The aim is a crystal among 12 crystals of four elements whose elastic constant C44 is 70 GPa, within 2 GPa. The elastic constant C44 is obtained with PET-OMat-S in UPET 0.3.1 for one candidate after another. Earlier calculations give the volume per atom for every candidate, as listed below.

| candidate | volume per atom (Å³) |
|---|---|
| MgTiSb2S6 (R3) | 22.7 |
| CaCoNiGe2 (I-4m2) | 16.6 |
| TiTaNb2C2 (P3m1) | 13.9 |
| TiTa2NbCo8 (P3m1) | 12.5 |
| SrZnGaPt (R3m) | 23.2 |
| KMnIrAs2 (I-4m2) | 21.6 |
| Al2GaTlSb4 (P-4m2) | 32.2 |
| Ba2Pd4Ge3P (P4mm) | 21.2 |
| Zn4TeSe2S (P3m1) | 24.2 |
| HfNi2SnO6 (R3) | 11.5 |
| AlGaIn2P4 (P3m1) | 23.6 |
| MgHfCu2O4 (P-6m2) | 12.3 |

Earlier results for crystals of four elements show that those with a larger volume per atom mostly have a lower elastic constant C44. This trend guided the choice of candidates. For HfNi2SnO6, the first candidate, the elastic constant C44 comes out as 73 GPa. Too high, so the search moves to a larger volume per atom. TiTa2NbCo8, with 12.5 Å³, gives 71 GPa. The search ends with this crystal, which meets the target of 70 GPa after two runs.